The volume per atom of TiNbSi2C4 (P3m1) depends on the biaxial strain in the (0001) plane. The aim is a value of 11.62 Å³, within 0.02 Å³. The runs use PET-OMAD-S in UPET 0.3.1. Calculations are available only at -2.4, -1.6, -0.8 and 0 %.

A first calculation at 0 % yields 11.93 Å³. A result that is too high calls for a change of setting. The change is chosen because stretching a crystal usually gives it more volume. -1.6 % is taken next. It yields 11.67 Å³.

The value moved toward the target but did not reach it. A run further on, at -2.4 %, gives 11.55 Å³. The target is 11.62 Å³. It lies between the results of -2.4 % and -1.6 %, which are next to each other. Neither is close enough. The best available setting is -1.6 %, giving 11.67 Å³. Interpolating between the two gives about -1.93 %.

The runs described above are listed below in the order in which they were made.

```
strain (%)  volume per atom (Å³)
0                          11.93
-1.6                       11.67
-2.4                       11.55
```